We search 8 crystals with the cubic Laves structure that contain platinum for one with a lattice parameter a of 7.5713 Å, within 0.0200 Å, and calculate the lattice parameter a with PET-OMat-S in UPET for one candidate at a time. The table below lists the mean atomic mass of each candidate, which is already known.

```
candidate  mean atomic mass (u)
YPt2                        160
GdPt2                       182
CaPt2                       143
SrPt2                       159
NaPt2                       138
LiPt2                       132
LaPt2                       176
Cu2Pt                       107
```

The choice follows a trend from earlier results for crystals with the cubic Laves structure that contain platinum: where the mean atomic mass is higher, the lattice parameter a is mostly larger.

For GdPt2, the first candidate, we get 7.7258 Å.

To bring the value down, we take LaPt2, a crystal with a lower mean atomic mass of 176 u. The result is 7.8606 Å.

The result for LaPt2 moves away from the target, against the rule of thumb, so mean atomic mass does not decide everything. We continue the search. To bring the value down, we take SrPt2, a crystal with a lower mean atomic mass of 159 u. The result is 7.8765 Å.

Against the rule of thumb, SrPt2 takes us further from the target. The mean atomic mass is clearly not all that counts, and we go on. To bring the value down, we take NaPt2, a crystal with a lower mean atomic mass of 138 u. The result is 7.5802 Å.

With this result the crystal matches 7.5713 Å, and the search stops after four runs.